# Screening crystals of space group P3m1 that contain carbon for a target formation energy

Which of these 12 crystals of space group P3m1 that contain carbon has a formation energy of 0.83 eV/atom, within 0.08 eV/atom? The formation energy is calculated with PW91 in SIESTA, one candidate at a time.

From earlier calculations, the candidates have the following values of mean nearest-neighbour distance.

| candidate | mean nearest-neighbour distance (Å) |
|---|---|
| HfMoCN | 2.2084 |
| ZrHfCN | 2.3085 |
| SiC | 1.9038 |
| WSiC2 | 1.9565 |
| Ge5C7 | 1.8338 |
| Si2SnC3 | 1.9381 |
| HfNbCN | 2.2452 |
| MoSiC2 | 1.9507 |
| Si2SnC5 | 1.7667 |
| HfTiCN | 2.2143 |
| Si2PbC3 | 1.9490 |
| VSiC2 | 1.9207 |

As a guide, earlier results show that crystals of space group P3m1 that contain carbon with a larger mean nearest-neighbour distance mostly have a lower formation energy. The search starts with WSiC2, which gives 0.18 eV/atom. To bring the value up, a crystal with a smaller mean nearest-neighbour distance is needed. Si2SnC5, with a mean nearest-neighbour distance of 1.7667 Å, gives 0.82 eV/atom. So this is the crystal in question, and the search stops after two runs.